This section looks for the biaxial strain in the (001) plane at which the strain normal to the plane of WSi2 (I4/mmm) comes to 0.446 % (to within 0.050 %). The calculations use MACE-MPA-0 in MACE. The choice of settings is limited to -1, -0.5, +0.5 and +1 %, and no further values can be calculated.

We begin at -0.5 %, which gives 0.234 %. The current value is too low. It is known that a crystal that is stretched in a plane usually gets thinner across it, so the appropriate next step is -1 %, for which the value is 0.476 %. That is close enough to the target to count, and the search ends here.